# How to find the biaxial strain in the (001) plane that gives MgSiN2 (Pna2_1) a wanted effective hole mass

At which biaxial strain in the (001) plane does the effective hole mass of MgSiN2 (Pna2_1) reach 1.644 mₑ, within 0.007 mₑ? We answer this with calculations using mBJ in VASP. The geometry of each crystal comes from an earlier relaxation with PBE, a separate method. Runs are available at -0.8, 0, +0.8 and +1.6 % and at no other settings.

Our starting point is 0 %, which gives 1.671 mₑ. The value is above the target, but a single run does not show the direction. A second run at +1.6 % gives 1.624 mₑ. From a linear estimate through the last two runs we get about +0.92 %, so we run at the nearest available setting, +0.8 %. It gives 1.661 mₑ. None of the available settings gives a result within the tolerance. The target of 1.644 mₑ falls between the results for +0.8 % and +1.6 %, which are neighbours. The closest is +0.8 %, with 1.661 mₑ. Linear interpolation between the two results suggests the target would be met at about +1.17 %.